For RbTlO (P4/nmm), the thickness of a film with (100) faces is varied until the band gap is within 0.040 eV of 1.318 eV. The runs use PBEsol in VASP. The available settings are limited to 5.1, 7.6, 10.2 and 12.7 Å.

The search begins at 7.6 Å, which gives 0.819 eV. Since the result is too low and the direction of change is unknown from one point, a run at 10.2 Å is added. It yields 0.696 eV.

The last step went the wrong way, so the next run is at 5.1 Å, on the other side. It gives 1.333 eV. This is within the tolerance, and the search ends here.